## Finding the biaxial strain in the (100) plane that sets the volume per atom of AlIn3As2P2 (Cm)

The volume per atom of AlIn3As2P2 (Cm) should come to 25.85 Å³, give or take 0.08 Å³. We vary the biaxial strain in the (100) plane and compute the volume per atom with LDA in CP2K. Calculations exist for 0, +1.5, +3 and +4.5 % and for no other settings.

We start at 0 %. The result is 24.80 Å³.
So far the result is too low. We know that stretching a crystal usually gives it more volume. This points to +3 %, which gives 25.86 Å³.
The target is met at +3 %, with 25.86 Å³, after two runs.
An interpolation between runs puts exactly 25.85 Å³ at about +2.97 %.